Candidates from 9 crystals that contain zinc are calculated one by one with PBE in VASP 6.6.1 until one has a formation energy of -0.6582 eV/atom within 0.0400 eV/atom. Earlier calculations give the following values of mean nearest-neighbour distance for the candidates.

```
candidate      structure  mean nearest-neighbour distance (Å)
Zn4TeSeS2            R3m                               2.4230
CaZn3Te4            Amm2                               2.7180
Zn3Cu7Au2           P321                               2.6263
MgZnSn2O4           Pmmm                               2.1747
ZnAl3GaCdO8          P-1                               1.8922
ZnCd3Se2S2          Pmm2                               2.5117
Ca3Zn6BiAs3P2       P31m                               2.6007
MnZnPb2O4         P4/mmm                               2.0961
Mn4ZnO8             C2/m                               1.9469
```

Earlier results for crystals that contain zinc show that those with a larger mean nearest-neighbour distance mostly have a higher formation energy, which guides the choice. We start with MnZnPb2O4, whose formation energy comes out as -1.0693 eV/atom. The value falls short of the target, so MgZnSn2O4, with a larger mean nearest-neighbour distance of 2.1747 Å, comes next and gives -1.2184 eV/atom. Contrary to the rule of thumb, the result moved away from the target with MgZnSn2O4. Factors other than the mean nearest-neighbour distance play a role, and we go on. Since the result is too low, we turn to a larger mean nearest-neighbour distance and take Zn4TeSeS2 (2.4230 Å). It gives -0.6448 eV/atom. This is the crystal sought, and the search ends.